Titanium-doped crystals that contain nitrogen screened by change in volume per atom

Goal: a change in volume per atom of -0.970 %, with a tolerance of 0.100 %. Candidates: 10 titanium-doped crystals that contain nitrogen. Method: PBEsol in the unnamed code, one crystal per run. Earlier calculations give the distance to the site's neighbours of each candidate:

```
candidate  crystal structure                      defect  mean distance to neighbours (Å)
ZrTaNb2N4               P3m1  Ti-doped, cell of 32 atoms                             2.18
SiN2                    Pa-3  Ti-doped, cell of 48 atoms                             2.01
TaWN2                   Pmm2  Ti-doped, cell of 32 atoms                             2.19
Sc2GaInN4             P2_1/m  Ti-doped, cell of 32 atoms                             2.14
Hf3N2O3                 Cmcm  Ti-doped, cell of 32 atoms                             2.03
Hf5VC2N4                  Cm  Ti-doped, cell of 36 atoms                             2.20
VWN2                    Pmm2  Ti-doped, cell of 32 atoms                             2.12
ZnGaNO                Pca2_1  Ti-doped, cell of 32 atoms                             1.91
Sc5GaN6                P-3m1  Ti-doped, cell of 48 atoms                             2.15
ZrN                rock salt  Ti-doped, cell of 32 atoms                             2.22
```

In earlier results on titanium-doped crystals that contain nitrogen, distances to the site's neighbours and changes in volume per atom mostly move in opposite directions: a larger distance to the site's neighbours, a smaller change in volume per atom. That guides the choice.

Ti-doped Sc2GaInN4 comes first, with a change in volume per atom of -0.201 %. To bring the value down, the next candidate has a larger distance to the site's neighbours: Ti-doped ZrN (2.22 Å). It returns -1.150 %. Joining the last two results by a straight line points to a distance to the site's neighbours of roughly 2.20 Å. Ti-doped Hf5VC2N4 lies nearest with 2.20 Å and yields -0.880 %. With this result, the crystal sought is identified.